### Tuning the lattice parameter a of ZrTiW2Si4 (Pmm2) by pressure

The pressure at which the lattice parameter a of ZrTiW2Si4 (Pmm2) equals 3.1383 Å within 0.0050 Å is sought. Calculations are carried out with PBE in VASP. Calculations can be performed only at 0, 4, 8 and 16 GPa.

The first run is made at 16 GPa and gives 3.0945 Å.

The value obtained so far is too low. Since pressure usually shortens the lattice parameters, the next run is made with 8 GPa, which gives 3.1392 Å. This result is accepted as within the tolerance, and the search is concluded.